Which of 11 crystals of space group Cc has a minimum direct gap of 5.337 eV, within 0.200 eV? The minimum direct gap is determined for one candidate at a time with GPAW using HSE06@PBE. The geometries entering these calculations stem from an earlier relaxation with r2SCAN. Each candidate's mean atomic mass, known from the outset, is collected in the table that follows.

| candidate | mean atomic mass (u) |
|---|---|
| SiO2 | 20.0 |
| SnSiO4 | 35.1 |
| AlGaO3 | 28.9 |
| AgHgSbS3 | 87.7 |
| LiAsSe2 | 60.0 |
| BaPCl | 67.9 |
| MgZn3O4 | 35.6 |
| GeO2 | 34.9 |
| Ge2SiN4 | 32.8 |
| YNbCd2O6 | 50.3 |
| Si3Ge3N8 | 29.6 |

Since earlier results for crystals of space group Cc show that those with a higher mean atomic mass mostly have a smaller minimum direct gap, the mean atomic mass of each candidate offered a guide to where its minimum direct gap would lie.

Calculated first, SnSiO4 has a minimum direct gap of 5.100 eV. As the result falls short of the target, the search turns to a crystal with a lower mean atomic mass, namely Ge2SiN4 (32.8 u), and obtains 4.301 eV. With Ge2SiN4 the search moves away from the target, which indicates that the mean atomic mass alone does not decide the outcome. Because the last value is too low, SiO2 is chosen next for its lower mean atomic mass of 20.0 u, yielding 7.532 eV. Joining the last two results by a straight line suggests a mean atomic mass near 28.7 u. The nearest remaining candidate is AlGaO3, with 28.9 u, for which the result is 5.229 eV. As this result meets the target within the tolerance, this crystal is the one being looked for, and the search was complete after four runs.